The task is to find the thickness of a film with (10-10) faces at which the electron affinity of InP (wurtzite) reaches 4.28 eV, within 0.03 eV. Calculations with LDA in VASP 6.6.1 answer it. Only 3.6, 7.1, 10.7 and 14.2 Å can be used. Other settings are not available for runs.

The search starts at 14.2 Å. The result is 4.38 eV. The first run used the setting at one end of the range. Its value was too high. Only settings on one side remain. The next run uses 7.1 Å. It gives 4.17 eV. The target falls between the values at 7.1 Å and 14.2 Å. The next run goes in between, at 10.7 Å. The result is 4.29 eV. The target is met. The search ends here, after three runs.

The runs above are summarized in the table below. They are listed in the sequence in which they were run.

| thickness (Å) | electron affinity (eV) |
|---|---|
| 14.2 | 4.38 |
| 7.1 | 4.17 |
| 10.7 | 4.29 |